Which of 12 crystals that contain magnesium has an effective electron mass of 0.196 mₑ, within 0.010 mₑ? To answer this, we run r2SCAN+D3(BJ) calculations in VASP, one candidate at a time. Earlier calculations supply the minimum direct gap for all candidates, and I list them here.

\begin{tabular}{lr}
\hline
candidate & minimum direct gap (eV) \\
\hline
MgZnBrN (R3m) & 1.79 \\
MgZnCl4 (P-4m2) & 4.84 \\
Mg3P2 (P-3m1) & 2.65 \\
Mg3Bi2S2Cl8 (C2/m) & 2.37 \\
Mg2In2Te2S3 (P-3m1) & 2.00 \\
MgI2 (CdI2 type) & 4.53 \\
Mg2PCl (R3m) & 0.63 \\
MgCl2 (Pmma) & 5.21 \\
Mg3H4O5 (P-3m1) & 4.91 \\
MgCl2 (R-3m) & 6.48 \\
Mg3HgSe2S2 (Cmm2) & 1.99 \\
MgH2O2 (P-3m1) & 5.37 \\
\hline
\end{tabular}

Earlier results for crystals that contain magnesium show that those with a larger minimum direct gap mostly have a larger effective electron mass. I use this to guide the choice.

We start with MgCl2 (Pmma), whose effective electron mass comes out at 0.395 mₑ. With the result above the target, we turn to a smaller minimum direct gap. The candidate Mg3P2 has a minimum direct gap of 2.65 eV and gives 0.337 mₑ. Because the result is too high, we move to a smaller minimum direct gap and choose MgZnBrN (1.79 eV). Its result is 0.186 mₑ. That is close enough to 0.196 mₑ, and the search ends with this crystal.